## Matching a set volume per atom for Zr2HfNbO8 (P-4m2) by varying the strain along [100] under uniaxial stress

The volume per atom of Zr2HfNbO8 (P-4m2) is calculated at several values of strain along [100] under uniaxial stress with MACE-MPA-0 in MACE, until it reaches 11.51 Å³ to within 0.01 Å³. The settings open to calculation are limited to 0, +1, +2 and +3 %.

A first run at 0 % yields 11.41 Å³. At this stage the result is too low. It is known that stretching a crystal usually gives it more volume, so the search moved to +1 %, which gave 11.44 Å³. The last two runs, joined by a straight line, reach the target at approximately +3.3 %. The next run is therefore at +3 %, which gives 11.51 Å³. As this is within the tolerance around the target, the search ends.

The runs discussed, in the order in which they were done:

```
strain (%)  volume per atom (Å³)
0                          11.41
1                          11.44
3                          11.51
```